Which of the crystals that contain chromium has the wanted formation energy?

Question: which of these 11 crystals that contain chromium reaches a formation energy of -2.218 eV/atom, within 0.040 eV/atom? We answer it with LDA in GPAW 26.7.0, one candidate per run.

Earlier calculations provide one more number per candidate, the mean nearest-neighbour distance. See the table.

```
candidate	structure	mean nearest-neighbour distance (Å)
HfCrN2	P-6m2	2.09
CrN	P6_3/mmc	1.98
Zr2Cr2SiC3	P3m1	2.17
TiCrPb2O6	P4/mmm	2.06
CrMoC2	P-3m1	2.07
TaNbCrC3	P3m1	2.12
MnCrGa2	Heusler	2.53
MnCrAl2	Heusler	2.53
Ti2Cr2SiC3	P3m1	2.09
TaNbCrC3	I4mm	2.08
CrPt5	Cmmm	2.67
```

Earlier results for crystals that contain chromium show a pattern. Those with a larger mean nearest-neighbour distance mostly have a higher formation energy. This guides our choice.

Candidate 1 is TaNbCrC3 (P3m1). We get a formation energy of -0.374 eV/atom. This is too high. So we pick a crystal with a smaller mean nearest-neighbour distance: TiCrPb2O6, with 2.06 Å. It gives -2.204 eV/atom. The search ends here, after two runs. This is the crystal we looked for.